Finding a target electron affinity among films that contain oxygen

I tried to identify which of 12 films that contain oxygen has an electron affinity matching 2.18 eV within 0.10 eV. For this I ran PBE calculations in VASP 6.6.1, one candidate at a time. For the geometry of each crystal I used structures relaxed earlier with r2SCAN. The following table shows the band gap of the candidates, as known from earlier calculations.

| candidate | crystal structure | film | band gap (eV) |
|---|---|---|---|
| NaNO2(010) | Imm2 | 10.8 Å | 1.961 |
| MgSb2O6(100) | P4_2/mnm | 4.7 Å | 1.896 |
| Nb2O5(010) | Pmmn | 6.4 Å | 1.925 |
| HfO2(001) | Pbca | 15.2 Å | 3.778 |
| Y2Si2O7(010) | P2_1/c | 16.2 Å | 4.240 |
| NbVO5(010) | Cm | 9.2 Å | 1.690 |
| TiO2(110) | P4_2/mnm | 6.5 Å | 2.409 |
| LaTaSiGeO8(100) | I-4m2 | 10.4 Å | 2.597 |
| ZrHfO4(010) | Pmmn | 7.1 Å | 3.549 |
| SnPbO3(110) | Cmcm | 12.4 Å | 1.773 |
| ScAlO3(11-20) | R3c | 7.6 Å | 3.716 |
| GeO2(100) | Pbcn | 4.3 Å | 2.258 |

Earlier results for films that contain oxygen show that those with a larger band gap mostly have a smaller electron affinity. I used this to guide my choice.

I began the search with NaNO2(010) and obtained 4.33 eV. To bring the result down, I went to ZrHfO4(010), which has a larger band gap (3.549 eV). Its result was 2.29 eV. Using the last two results for a linear estimate, I expected the target at a band gap of about 3.635 eV. Among the remaining crystals, ScAlO3(11-20) with 3.716 eV was the nearest, and its result was 2.81 eV. Against my expectation, ScAlO3(11-20) moved the result away from the target. So other things besides the band gap must play a role, and I carried on. Since the result was above the target, I moved to a larger band gap and tried Y2Si2O7(010) (4.240 eV), which gave 2.17 eV. That meets the target of 2.18 eV within the tolerance, so this is the crystal I wanted, found after four runs.